Finding the strain along [0001] under uniaxial stress that gives MnGaPtOs (R3m) a target density

Target: a density of 14.66 g/cm³ for MnGaPtOs (R3m), within 0.02 g/cm³. The strain along [0001] under uniaxial stress is varied. Runs use PET-OMat-S in UPET 0.3.1. Runs are available only at 0, +1.5, +3 and +4.5 %.

Run 1 at 0 % gives 14.75 g/cm³. The value is too high, and stretching a crystal usually lowers its density. So +1.5 % comes next. It gives 14.65 g/cm³. This is within the tolerance. The search ends.